Here the search runs over 12 crystals of three elements, seeking a band gap of 1.988 eV within 0.200 eV. We compute one candidate at a time, with HSE06 in the unnamed code. The crystal structures had been relaxed beforehand with a different method, PBEsol. We already have the mean atomic mass for all candidates. These values are listed here.

| candidate | structure | mean atomic mass (u) |
|---|---|---|
| AlCuO2 | P6_3/mmc | 31 |
| ZnSn5O6 | Cm | 63 |
| SnSiO4 | P-3m1 | 35 |
| LiNbO3 | P2_1/c | 30 |
| Ga5AsP4 | R3m | 55 |
| Zr2Mo3N5 | P-6m2 | 54 |
| LuRh3C | Pm-3m | 99 |
| Mg3ZnO4 | Pmmm | 25 |
| Ga3InO6 | R3 | 42 |
| CaTiO3 | P4mm | 27 |
| YSc2N3 | I4/mmm | 37 |
| MoSe3O12 | P4 | 33 |

We choose with a rule drawn from earlier results for crystals of three elements: a higher mean atomic mass mostly means a smaller band gap.

The search begins with ZnSn5O6, which gives 1.392 eV. Since this falls short, we choose a candidate with a lower mean atomic mass, namely Ga5AsP4 (55 u). Its result is 2.014 eV. This is the crystal we were looking for, and the search ends here.